I want the volume per atom of H6C6Br3N (P2_1/m) to come to 14.177 Å³, within 0.050 Å³, and I search for the biaxial strain in the (001) plane that achieves this with MACE-MPA-0+D3(BJ) calculations in MACE. You can choose among -3, -2, -1 and 0 %, since these are the settings at which runs can be done.

Starting at 0 %, I obtain 14.563 Å³. With the value too high, I look at what we know: stretching a crystal usually gives it more volume. This points me to −2 %, and that run gives 14.041 Å³. −2 % and 0 % enclose the target, so −1 % comes next. It gives 14.274 Å³. No setting reaches the target within the tolerance. The neighbouring settings −2 % and −1 % give results on either side of 14.177 Å³, but neither is close enough. The closest is −1 %, with 14.274 Å³. A straight line between the two results reaches 14.177 Å³ at about −1.4 %.

Here are all of these runs in one table, in the order I carried them out.

| strain (%) | volume per atom (Å³) |
|---|---|
| 0 | 14.563 |
| −2 | 14.041 |
| −1 | 14.274 |